### In-plane stress of Ba2SnPbO6 (Fm-3m) as a function of biaxial strain in the (110) plane

This section describes a search for the biaxial strain in the (110) plane that brings the in-plane stress of Ba2SnPbO6 (Fm-3m) to 1.837 GPa, within a tolerance of 0.400 GPa. All runs used PBEsol in VASP. The setting can take only the values -1.6, -0.8, +0.8 and +1.6 %, and no other values were available for the calculations.

At -0.8 %, the first calculation yields -2.168 GPa. At this point the value is too low. It is known that more stretching needs more tensile stress. Following this, we chose +1.6 %, which gives 3.861 GPa. A straight line through the last two runs reaches the target at about +0.79 %. The nearest available setting is +0.8 %, which gives 2.007 GPa. This is within the tolerance, so the search is complete.

All of the runs described in this section are summarized below, in the sequence in which they were performed.

| strain (%) | in-plane stress (GPa) |
|---|---|
| -0.8 | -2.168 |
| 1.6 | 3.861 |
| 0.8 | 2.007 |